The goal is to find which of 9 crystals that contain niobium has a mean nearest-neighbour distance of 1.9038 Å, within 0.0200 Å. The mean nearest-neighbour distance is calculated with r2SCAN in VASP 6.6.1, one candidate at a time.

The following table gives the mean atomic mass of each candidate, which is already known.

```json
[
  {"candidate": "TaNbW2C2N2", "structure": "Pmm2", "mean atomic mass (u)": 86.70},
  {"candidate": "HfTa2NbC4", "structure": "Pmm2", "mean atomic mass (u)": 85.17},
  {"candidate": "ZrTaNb2N4", "structure": "P4mm", "mean atomic mass (u)": 64.25},
  {"candidate": "NbWPC", "structure": "Pmma", "mean atomic mass (u)": 79.93},
  {"candidate": "Nb2WCN2", "structure": "I4mm", "mean atomic mass (u)": 68.28},
  {"candidate": "BaNbPO2", "structure": "P4/mmm", "mean atomic mass (u)": 58.64},
  {"candidate": "LuNbO4", "structure": "P2/c", "mean atomic mass (u)": 55.31},
  {"candidate": "NbVN2", "structure": "P3m1", "mean atomic mass (u)": 42.97},
  {"candidate": "NbPt", "structure": "NiAs type", "mean atomic mass (u)": 143.99}
]
```

Earlier results for crystals that contain niobium show a trend. Those with a higher mean atomic mass mostly have a larger mean nearest-neighbour distance. We use this to guide the choice.

The first candidate is Nb2WCN2. Its mean nearest-neighbour distance comes out as 2.1214 Å. The value lies above the target. A crystal with a lower mean atomic mass is therefore next. This is NbVN2, at 42.97 u. The result is 1.9057 Å. The target is met by NbVN2, with 1.9057 Å. It took two runs to get there.